Here the search runs over 12 crystals that contain yttrium, seeking a density of states near the Fermi level of 0.46 states/eV per atom within 0.04 states/eV per atom. We compute one candidate at a time, with optB88-vdW in CP2K.

Earlier calculations give the following values of mean nearest-neighbour distance for the candidates.

\begin{tabular}{lrr}
\hline
candidate & structure & mean nearest-neighbour distance (Å) \\
\hline
YPt3 & Cu3Au type & 2.92 \\
YAl & CsCl type & 3.12 \\
YHfCu2Si4 & P4mm & 2.58 \\
YIn3 & Cu3Au type & 3.29 \\
YSi & Cmcm & 2.74 \\
Y4Te3 & R-3m & 3.07 \\
YTaCu2Si4 & P4mm & 2.55 \\
YH2 & fluorite & 2.24 \\
YIrC2 & Amm2 & 1.87 \\
YMg & CsCl type & 3.30 \\
YAu2 & I4/mmm & 3.00 \\
YZn & CsCl type & 3.09 \\
\hline
\end{tabular}

Earlier results for crystals that contain yttrium show that those with a larger mean nearest-neighbour distance mostly have a higher density of states near the Fermi level. This guides the choice of the next candidate. The first candidate is Y4Te3, with a density of states near the Fermi level of 0.66 states/eV per atom. The result lies above the target. We therefore move to YPt3, with a smaller mean nearest-neighbour distance of 2.92 Å, and obtain 0.72 states/eV per atom. Contrary to the rule of thumb, YPt3 takes us further from the target. The mean nearest-neighbour distance is clearly not the only factor, and the search goes on. To bring the value down, we pick YHfCu2Si4, whose mean nearest-neighbour distance of 2.58 Å is smaller. This yields 0.44 states/eV per atom. This is the crystal we were looking for, and the search ends here.